The task is to find the share of Pd replaced by Au at which Pd (fcc) has a lattice parameter a of 3.8683 Å, within 0.0100 Å. The calculations use PET-OMAD-S in UPET. Runs are possible only at 0, 25, 75 and 100 %.

The search begins at 75 %, which gives 4.0218 Å. This is too high. One run does not show which way to go, so a second run follows at 100 %. It gives 4.0766 Å.

Joined by a straight line, the last two runs reach the target at about 5 %. So the next run is at 0 %, the nearest setting available. It gives 3.8740 Å. This matches the target of 3.8683 Å within the tolerance. The search stops here.